**Volume per atom of Ge3SnS4 (C2/m) against biaxial strain in the (001) plane, aiming for a target value**

This search looks for the biaxial strain in the (001) plane giving Ge3SnS4 (C2/m) a volume per atom of 20.92 Å³, with a tolerance of 0.04 Å³. Each run is a PET-OMat-S calculation in UPET. Runs can only be done at -3, -2, -1 and 0 %. Nothing in between is available.

Starting at 0 %, the result is 21.55 Å³.

Because stretching a crystal usually gives it more volume, and the current value is too high, -2 % is the setting to try next. It gives 20.92 Å³. This meets the target of 20.92 Å³ to within the tolerance, and the search ends.